Which of these 12 crystals of four elements reaches a longitudinal speed of sound of 4.145 km/s, to within 0.100 km/s? To find out, we run SevenNet-l3i5 calculations in SevenNet 0.13.0, one crystal after another.

Each candidate's mean atomic mass is available from the outset and is listed below.

```
candidate	structure	mean atomic mass (u)
Ga2In2SbP3	Cm	73.0
YScGaN3	P3m1	40.9
Ba2TiPbO6	Fm-3m	62.6
LuScTi2O7	C2/c	38.9
NiPt3Si2Ge2	Pm	105.7
Al5InSb2As4	C222	66.1
Ga2InAs2N	P3m1	69.7
Y2Sc2InN5	R3m	45.3
LaLuSO2	P3m1	75.6
Ti2Ta5SiC6	R3m	78.6
Al2PbB2O7	R32	32.9
ZrTiSn2O6	R3m	47.3
```

Earlier results for crystals of four elements show that those with a higher mean atomic mass mostly have a lower longitudinal speed of sound. This guides which candidate to try next.

To begin, we calculate Ba2TiPbO6 and obtain 5.830 km/s. The result is above the target. Next is Ti2Ta5SiC6, whose mean atomic mass is higher at 78.6 u, and it comes out at 5.965 km/s. This did not go as the rule of thumb suggested: Ti2Ta5SiC6 took us further from the target, so there is more to it than the mean atomic mass. We need to come down, so we try NiPt3Si2Ge2, whose mean atomic mass of 105.7 u is higher. The calculation gives 4.138 km/s. This crystal meets the target within the tolerance. The search took three runs in total.